Exercise: which of 11 crystals that contain oxygen has a Debye temperature of 485.81 K, within 8.00 K? The Debye temperature is calculated with MACE-MPA-0 in MACE, one candidate at a time. Each candidate comes with a known mean atomic mass, shown in the table.

| candidate | structure | mean atomic mass (u) |
|---|---|---|
| KGaO2 | R-3m | 35.2 |
| Ir3RuO8 | Immm | 67.1 |
| SrCaNb2O6 | Pmm2 | 41.0 |
| LiGeNO | Pca2_1 | 27.4 |
| TiCd2SnO6 | R3 | 48.7 |
| AlAgO2 | I-42d | 41.7 |
| Al4CdCuO8 | F-43m | 29.4 |
| ZnAlGa3CdO8 | R3m | 38.7 |
| CaMgGe4O10 | P1 | 32.2 |
| LiScO2 | P-6m2 | 21.0 |
| TiIrO4 | Cmmm | 50.7 |

What do earlier results tell us? For crystals that contain oxygen, the Debye temperature is mostly lower when the mean atomic mass is higher. We pick candidates with this in mind. We start with AlAgO2. The result is 297.08 K. Too low. We move to a lower mean atomic mass and choose LiGeNO (27.4 u). This gives 558.41 K. A linear estimate from the last two results gives a mean atomic mass of about 31.4 u. Among the crystals left, CaMgGe4O10 is nearest, at 32.2 u. There we get 569.16 K. For CaMgGe4O10 the value moved the wrong way. The rule of thumb fails here. The mean atomic mass alone does not decide the result. We continue. We are too high. A crystal with a higher mean atomic mass should help. SrCaNb2O6 has 41.0 u and gives 484.67 K. This crystal meets the target of 485.81 K. We stop after four runs.